At which biaxial strain in the (0001) plane does the band gap of GaInCu2O4 (P-3m1) reach 1.71 eV, within 0.01 eV? HSE06 calculations in VASP 6.6.1 answer this. All structures come from an earlier relaxation with PBE. Calculations are available only at the following settings: -2.4, -1.2, 0, +1.2 and +2.4 %.

The run at 0 % comes first and gives 1.68 eV. The value is too low. With only one run the direction is unknown, so a second run follows at -2.4 %, giving 1.73 eV. By a linear estimate, the target lies at about -1.4 %. The next run uses the nearest available setting, -1.2 %, and gives 1.71 eV. The result meets the target of 1.71 eV within the tolerance, so no further run is needed. The search took three runs.